### Target in-plane stress for Ni6Ir2Si7Ge (Pm): a scan over biaxial strain in the (001) plane

This search looks for the biaxial strain in the (001) plane that brings the in-plane stress of Ni6Ir2Si7Ge (Pm) to -3.033 GPa. A deviation of up to 0.300 GPa is accepted. All runs use PBEsol in VASP. Calculations could be carried out at -1, -0.5, +0.5 and +1 % and at no other settings.

The starting point is +1 %. It gives 2.834 GPa. The value obtained so far is too high. Since more stretching needs more tensile stress, the search moves to +0.5 %. This run gives 1.442 GPa.

A linear estimate from the last two points puts the target near -1.11 %. We run at -1 %, the closest setting available. The result is -3.063 GPa. The result is within the tolerance. No further runs are needed.